## Progress on finding the pressure that gives HfVO4 (P4/mmm) the wanted volume per atom

At what pressure does the volume per atom of HfVO4 (P4/mmm) come to 9.73 Å³, within 0.02 Å³? To answer this, we ran calculations with CHGNet 0.3.0 in the chgnet package at a sequence of settings. The calculations could only be carried out at 0, 3, 6, 9 and 12 GPa, so the answer has to be read from these settings.

The search opened with a run at 6 GPa, which gave 9.85 Å³. Since pressure lowers the volume per atom, and the value found so far was too high, the search shifted to 12 GPa, where the result was 9.64 Å³. Drawing a straight line through the two most recent results puts the target near 9.4 GPa. We therefore chose 9 GPa, which is as close as the settings allow, and found 9.74 Å³. That is close enough to the target of 9.73 Å³, and no further runs were needed.